This search looks for the thickness of a film with (100) faces at which the electron affinity of SiO2 (rutile) hits 4.189 eV to within 0.007 eV, using LDA as implemented in CP2K. Only 6.4, 8.5, 10.6 and 12.7 Å are available as settings for a run.

Starting point: 8.5 Å, which gives 4.220 eV. We are above the target and do not yet know which way to move. So the next run is at 12.7 Å, which gives 4.165 eV.

With the target bracketed by the runs at 8.5 Å and 12.7 Å, 10.6 Å is the natural next choice. It gives 4.185 eV. That is within the tolerance, so the search ends here.

The table below collects every run mentioned so far, kept in the order it was carried out.

| thickness (Å) | electron affinity (eV) |
|---|---|
| 8.5 | 4.220 |
| 12.7 | 4.165 |
| 10.6 | 4.185 |